## Finding the pressure that gives Sr2ZrNbO6 (P4/mmm) a target lattice parameter a

Task: find the pressure at which the lattice parameter a of Sr2ZrNbO6 (P4/mmm) reaches 4.1152 Å, within 0.0020 Å. Each run calculates the lattice parameter a with SevenNet-l3i5 in SevenNet. Runs are possible only at 0, 1.5, 3, 4.5 and 6 GPa.

At 0 GPa, the first calculation gives 4.1453 Å. So far the value is too high. Given that pressure usually shortens the lattice parameters, 1.5 GPa is run next and produces 4.1323 Å.

The linear estimate from the last two runs is about 3.5 GPa. The next run uses the nearest available setting, 3 GPa, and gives 4.1198 Å. The last step went the right way but not far enough, so the next run is at 4.5 GPa, further on. It gives 4.1079 Å. The results for 3 GPa and 4.5 GPa bracket 4.1152 Å, and no setting lies between them. Both miss the tolerance. 3 GPa is the closer, at 4.1198 Å. A straight line through the two results crosses the target at about 3.6 GPa.